The question is at which share of Ga replaced by Al the heat capacity at 300 K of Ga2Au (antifluorite) reaches 24.81 J/(K·mol of atoms), within 0.08 J/(K·mol of atoms). We answer it with PET-OMAD-S calculations in UPET. We can only run the calculation at a fixed set of settings, namely 0, 37.5, 50, 75 and 100 %.

Starting at 100 %, the result is 23.25 J/(K·mol of atoms). So the opening run was at the edge of the range, and it gave too low a value. There is no room to go further out, which means every remaining candidate is on one side. We take 50 % next and get 24.10 J/(K·mol of atoms). Using a straight line through the two latest runs, we'd expect the target at about 8 %. We run the nearest setting, 0 %, and get 24.82 J/(K·mol of atoms). Since this is within the tolerance of the target value, there is no need for another run.